# Biaxial strain in the (10-10) plane needed for the target mean nearest-neighbour distance of Al2GaIn3N6 (P3m1)

We look for the biaxial strain in the (10-10) plane at which Al2GaIn3N6 (P3m1) has a mean nearest-neighbour distance of 1.997 Å, within 0.001 Å. All runs use r2SCAN in VASP 6.6.1. Calculations can be run at 0, +0.5, +1 and +1.5 % and at no other settings.

At 0 %, the first run gives 1.989 Å.

So far the result is too low, and stretching a crystal usually moves its atoms apart. The search therefore moves to +0.5 %, giving 1.993 Å.

A straight line through the last two runs reaches the target at about +1.00 %. The nearest available setting, +1 %, gives 1.997 Å.

The target, 1.997 Å, is met within tolerance. Search complete.

All runs described above, in the order made:

| strain (%) | mean nearest-neighbour distance (Å) |
|---|---|
| 0 | 1.989 |
| 0.5 | 1.993 |
| 1 | 1.997 |